Question: which of 13 crystals that contain carbon reaches a formation energy of −0.997 eV/atom, within 0.070 eV/atom? I compute candidates one by one using PET-OMAD-S in UPET. For each candidate, the volume per atom is already known from earlier calculations:

```
candidate,volume per atom (Å³)
Zr3CN2 (P-3m1),12.11
Si8Ge3C (Cm),19.72
ZrSi5Ge3C3 (P3m1),16.12
Si5C (Imm2),16.17
Hf2NbC2N (P3m1),11.57
WMoSi2C4 (P3m1),11.46
ZrHf4C5 (C2/m),12.34
Ti2CN (Cmmm),9.56
ZrMo3C2N2 (P-3m1),10.67
ZrHfAl4C5 (R3m),11.81
LuAlHgC2 (P-4m2),15.99
BaC2 (I4/mmm),22.31
Ta3WC4 (Pm-3m),10.77
```

I rely on a trend from earlier results for crystals that contain carbon: those whose volume per atom is larger mostly have a formation energy that is higher. I start with Zr3CN2, which gives −1.672 eV/atom. That is too low, so I turn to a crystal with a larger volume per atom: LuAlHgC2, at 15.99 Å³. It gives 0.624 eV/atom. Drawing a straight line through the last two points, I expect the target at a volume per atom of roughly 13.25 Å³. I pick ZrHf4C5 (12.34 Å³) and get −0.994 eV/atom. This is the crystal I was looking for, so the search ends here.